The search covers 11 films that contain antimony, and ends when a candidate with an ionisation energy of 5.324 eV, within 0.040 eV, is found. Each PBE calculation is done in VASP. Previously calculated values of the mean nearest-neighbour distance are as follows for each candidate.

| candidate | crystal structure | film | mean nearest-neighbour distance (Å) |
|---|---|---|---|
| Al3In2SbAs4(11-20) | R3m | 4.3 Å | 2.494 |
| Al2GaSb3(010) | Imm2 | 6.6 Å | 2.693 |
| CoSbO4(100) | I-4m2 | 3.9 Å | 1.905 |
| AlInSbAs(11-20) | R3m | 4.4 Å | 2.557 |
| AlIn4SbP4(010) | Cm | 8.4 Å | 2.513 |
| Li3Sb(110) | Fm-3m | 9.3 Å | 2.718 |
| CoSbS(100) | Pmn2_1 | 3.6 Å | 2.263 |
| GaInSb2(11-20) | P3m1 | 6.8 Å | 2.729 |
| In3Sb2P(100) | I-4m2 | 4.5 Å | 2.682 |
| CdSb4(010) | P2_1/c | 12.1 Å | 2.866 |
| In2SbAs(110) | – | 9 Å, As at the surface | 2.743 |

The choice is guided by earlier results for films that contain antimony: in these, the ionisation energy is mostly lower where the mean nearest-neighbour distance is larger.

1. The search starts with Al2GaSb3(010), which gives 4.743 eV.
2. Since this lies below the target, the next candidate is AlIn4SbP4(010), with a smaller mean nearest-neighbour distance of 2.513 Å. It gives 5.141 eV.
3. A straight line through the last two results puts the target at a mean nearest-neighbour distance of about 2.430 Å. Of the candidates left, Al3In2SbAs4(11-20) comes nearest (2.494 Å), and it gives 5.324 eV.

The search is complete after three runs, as this is the crystal sought.